For AlInCu2O4 (P-3m1), the biaxial strain in the (10-10) plane is adjusted until the minimum direct gap comes to 1.39 eV, within 0.02 eV. The minimum direct gap is calculated with PBEsol in the unnamed plane-wave code. Runs are available only at -2, -1, 0, +1 and +2 %.

Starting at 0 %, the calculation gives 1.30 eV. This lies below the target. A single run cannot show the trend, so the next run is at +2 %. The result is 1.10 eV. A straight line through the last two runs reaches the target at about -0.9 %. The nearest available setting is -1 %. It gives 1.38 eV. This is within the tolerance of the target, so the search stops.